**SrAl4 (I4/mmm): setting the density of states near the Fermi level by thickness of a film with (100) faces**

The question is which thickness of a film with (100) faces brings the density of states near the Fermi level of SrAl4 (I4/mmm) to 0.405 states/eV per atom, within 0.004 states/eV per atom. Calculations with LDA in VASP answer it. All crystal structures come from an earlier relaxation with r2SCAN. The set of possible settings is limited to 6.6, 8.8, 11 and 13.2 Å.

Run one is at 6.6 Å. It gives 0.587 states/eV per atom.

The first setting lay at the edge of the range. The resulting value was too high. The search could only continue in one direction. It continued with 11 Å. The value there is 0.408 states/eV per atom. The value falls inside the tolerance. The search took two runs in all.